The question is at which biaxial strain in the (001) plane the in-plane stress of TaWN2 (Pmm2) reaches 4.93 GPa, within 1.00 GPa. I answered it with MACE-MPA-0 calculations in MACE. I can only run the calculations at -1.5, -0.75, +0.75 and +1.5 %, so the answer has to come from one of those settings.

My first run was at +1.5 %, which gives 9.80 GPa. At this point the value is too high. Since more stretching needs more tensile stress, I moved to +0.75 %, which gave 5.11 GPa. That falls inside the tolerance, and the search took two runs in total.